### Finding the share of Ga replaced by In that gives Sc3Al3Ga5BN12 (P31m) a chosen mean nearest-neighbour distance

For Sc3Al3Ga5BN12 (P31m), which share of Ga replaced by In gives a mean nearest-neighbour distance of 1.9191 Å, within 0.0020 Å? We answer this with calculations in the unnamed code, using r2SCAN+D3(BJ)-ATM. Calculations can be run only at the following settings: 0, 40, 60, 80 and 100 %.

Starting at 100 %, we obtain 1.9241 Å. With the first setting already at the limit of the range and its result too high, every remaining candidate lies on one side. Next in line is 80 %, with a result of 1.9127 Å. No available setting meets the tolerance. The neighbouring settings 80 % and 100 % give results on either side of 1.9191 Å, and the closest is 100 %, at 1.9241 Å. Interpolating linearly between them, the target would be reached at roughly 91 %.